### Search over biaxial strain in the (010) plane for a set density in FeCoNi2 (Cmmm)

For FeCoNi2 (Cmmm), the biaxial strain in the (010) plane is varied until the density comes within 0.007 g/cm³ of 9.102 g/cm³. All runs use PBEsol in VASP. No setting other than -0.5, 0, +0.5 and +1 % is open for a run.

At +1 %, the first result is 9.015 g/cm³. The last result was too low. The choice of the next setting follows from the fact that stretching a crystal usually lowers its density. That setting is +0.5 %. It yields 9.058 g/cm³.

The next setting comes from a straight line through the last two runs, which gives about −0.01 %. The nearest available choice is 0 %. The run there gives 9.102 g/cm³. The target is met at 0 %, where the value is 9.102 g/cm³.